We look for the crystal among 16 crystals of three elements whose minimum direct gap is 0.9 eV, within 0.1 eV, and calculate the minimum direct gap of one candidate at a time with r2SCAN in VASP. For each candidate, earlier calculations already provide the formation energy. The following table summarises these values.

| candidate | formation energy (eV/atom) |
|---|---|
| CdZnS2 (I-42d) | -0.8829 |
| NbAlFe2 (Heusler) | -0.2135 |
| Sc2GaN3 (P6_3/mmc) | -1.4641 |
| LiAsSe2 (R3m) | -0.5414 |
| ZrGeO4 (P4/nbm) | -2.8047 |
| SiPb2O4 (I4/mmm) | -1.8401 |
| ZnBeS2 (I-42d) | -1.0936 |
| Na2PdF6 (Fm-3m) | -2.1727 |
| NbAlO4 (P2/c) | -3.1392 |
| Ge7Te6Se (R3) | -0.0476 |
| MgHF (P4/nmm) | -1.9307 |
| Lu2SnTe (I-42d) | -0.5700 |
| AlGa2P3 (P6_3mc) | -0.5862 |
| AlPS4 (I-4) | -0.7080 |
| Zn2CdO3 (Cmc2_1) | -1.5037 |
| Ga3InP4 (P-4m2) | -0.4612 |

The choice follows a trend from earlier results for crystals of three elements: those with a higher formation energy mostly have a smaller minimum direct gap.

For the first candidate, MgHF, the calculation gives 2.0 eV. To bring the result down, the next candidate is ZnBeS2, whose formation energy of -1.0936 eV/atom is higher. It gives 3.6 eV. The calculation for ZnBeS2 departs from the target instead of approaching it. Other factors besides the formation energy clearly play a part, and the search proceeds. Since the value is too high, the search moves to Ge7Te6Se, whose formation energy is higher at -0.0476 eV/atom. Its result is 0.9 eV. This crystal is the one the search looks for, so the search ends.